The aim is to find, among 13 films that contain scandium, a crystal whose ionisation energy is 5.503 eV to within 0.100 eV. Candidates are calculated one after another using LDA in CP2K. Prior to these calculations, all structures were relaxed using PBE.

For each candidate, the band gap has already been calculated. These values are as follows.

\begin{tabular}{lrrr}
\hline
candidate & crystal structure & film & band gap (eV) \\
\hline
ScAl3N4(010) & Cm & 4.8 Å & 1.92 \\
Sc3GaN4(100) & I4/mmm & 6.7 Å & 0.96 \\
Sc2AlN3(110) & I4/mmm & 11.0 Å & 0.60 \\
ScAlN2(11-20) & P3m1 & 10.0 Å & 2.23 \\
ScGaO3(11-20) & R-3 & 5.2 Å & 2.69 \\
ScInO3(0001) & R-3 & 9.7 Å & 2.67 \\
ScZnInO4(11-20) & R3m & 6.9 Å & 1.62 \\
ScHO2(010) & Pnma & 4.9 Å & 3.35 \\
YScAlN3(11-20) & P3m1 & 9.6 Å & 0.95 \\
Sc5PN4(001) & I4/m & 4.8 Å & 0.43 \\
Sc3AlN4(11-20) & R-3m & 7.8 Å & 0.15 \\
Sc4Se2SO3(100) & C2 & 4.4 Å & 1.58 \\
Y2Sc2InN5(110) & I4/mmm & 4.7 Å & 0.32 \\
\hline
\end{tabular}

Previous calculations on films that contain scandium show that a higher ionisation energy is mostly found together with a larger band gap. The next candidate is chosen with this in mind. For the first candidate, ScZnInO4(11-20), the ionisation energy comes out as 5.851 eV. The result is too high, so a crystal with a smaller band gap is taken next: Sc3GaN4(100), with a band gap of 0.96 eV. It gives 4.284 eV. A linear estimate places the target at a band gap of about 1.47 eV. The closest remaining choice, Sc4Se2SO3(100) with 1.58 eV, returns 5.556 eV. This is the crystal that was sought, and the search ends here.